Suppose we want the density of NbW3SeS7 (P3m1) to be 7.53 g/cm³, within 0.02 g/cm³. At which pressure does this happen? We find out through calculations with rev-vdW-DF2, run in VASP. Only 0, 1, 2 and 4 GPa are available as settings for the runs, and any answer must be chosen from among them.

At 2 GPa, the starting point of the search, the result is 7.33 g/cm³. Because the current value is too low, we need to push it the other way. Here a basic physical fact helps: pressure raises the density. Following it, we choose 4 GPa and obtain 7.53 g/cm³. The result lies within the tolerance, which means the search is finished. Reaching 7.53 g/cm³ took two runs.